# CoSi2 (fluorite): setting the mean nearest-neighbour distance by share of Si replaced by Ge

Our goal here: a mean nearest-neighbour distance of 2.37 Å for CoSi2 (fluorite), within 0.01 Å, by choosing the right share of Si replaced by Ge. All runs are done with SOGGA11 in VASP. The available settings are 0, 25, 75 and 100 %. Nothing in between can be computed.

The first run, at 0 %, gives 2.34 Å.

The first run used the setting at one end of the range, and its result was too low. That leaves only the settings on one side, so the next run uses 75 %, which gives 2.44 Å.

A linear estimate from the last two runs points to about 23 %. We take 25 %, the closest available setting, and get 2.37 Å.

This value is close enough to the target, and we stop after three runs.